### Selecting among crystals of space group C2/m by effective hole mass

The question is which of 8 crystals of space group C2/m has an effective hole mass of 0.9 mₑ, within 0.1 mₑ. The effective hole mass is calculated for one candidate at a time, with PBE+D3(BJ) in CP2K 2026.2.

The band gap of every candidate is known from earlier calculations. It is shown below.

| candidate | band gap (eV) |
|---|---|
| Mg3SbAs | 0.359 |
| Sn3Se2S4 | 0.614 |
| Cs3I2Br | 3.799 |
| CaMg2Cl6 | 5.089 |
| Li2CdGeO4 | 1.850 |
| Lu2AlGaO6 | 3.337 |
| SnSeS | 0.533 |
| Mg2SnBr6 | 2.723 |

Earlier results for crystals of space group C2/m help here. In them, band gap and effective hole mass mostly increase together. The choice of candidate follows from this. First, Cs3I2Br is calculated. Its effective hole mass is 1.2 mₑ. The value lies above the target. So the next candidate should have a smaller band gap. We take Mg2SnBr6, whose band gap is 2.723 eV. The result is 0.9 mₑ. This is within the tolerance of the target. This crystal is the one we were looking for.